We want the biaxial strain in the (001) plane at which the strain normal to the plane of InP (zinc blende) reaches 1.05 %, within 0.20 %, and we find it with Vashishta calculations in LAMMPS 22 Jul 2025. We can only run calculations at -2, -1, +1 and +2 %, so those are the settings we have to work with.

We begin with +1 %, which gives -1.13 %. Right now we are too low. Here the physics helps: a crystal that is stretched in a plane usually gets thinner across it. That points us to -1 %, which gives 1.12 %. That is within the tolerance, so we stop here after two runs.